Screening crystals of three elements for a set value of Debye temperature

This search runs through 11 crystals of three elements to find a Debye temperature of 693.8 K, allowing 20.0 K. Calculations with PBEsol in VASP 6.6.1 are done for one crystal at a time.

Listed below is the mean atomic mass, already available, for each candidate.

| candidate | structure | mean atomic mass (u) |
|---|---|---|
| Ga5InP6 | P3m1 | 54 |
| BaLiSb | P-6m2 | 89 |
| Lu2Hf2O7 | Fd-3m | 74 |
| ZnPbP2 | P-4m2 | 84 |
| Ga3B2P5 | R3m | 39 |
| AuPdSn8 | C222 | 125 |
| SrVO3 | cubic perovskite | 37 |
| Ti2AlB6 | R-3m | 21 |
| W3MoO12 | P4/mmm | 52 |
| Ti2VPt | Heusler | 85 |
| ZrHfO4 | R-3m | 56 |

For crystals of three elements, earlier results indicate that the Debye temperature is mostly lower where the mean atomic mass is higher. This serves as a guide.

For the first candidate, W3MoO12, the calculated Debye temperature is 620.5 K. This is too low, so a crystal with a lower mean atomic mass is next: Ga3B2P5, with 39 u. It gives 549.1 K. The value for Ga3B2P5 went against the rule of thumb, away from the target. This shows that the mean atomic mass does not account for everything. The search carries on. To raise the value, a candidate with a lower mean atomic mass is taken: Ti2AlB6, at 21 u. The result is 1173.9 K. A straight line through the last two results puts the target at a mean atomic mass of about 35 u. Of the remaining candidates, SrVO3 is nearest, with 37 u. It gives 685.3 K. This is the crystal sought. The search ends after four runs.